## Setting the volume per atom of SiGe (Ama2) by strain along [100] under uniaxial stress

Target: a volume per atom of 21.55 Å³, within 0.02 Å³, for SiGe (Ama2). Setting varied: strain along [100] under uniaxial stress. Method: PBEsol in GPAW. Only the settings -1.6, -0.8, 0, +0.8 and +1.6 % can be computed.

The search starts at 0 %, which gives 21.45 Å³.

The value so far is too low. Since stretching a crystal usually gives it more volume, the next run uses +0.8 %, which gives 21.55 Å³.

The value falls within the tolerance, and no further runs are needed.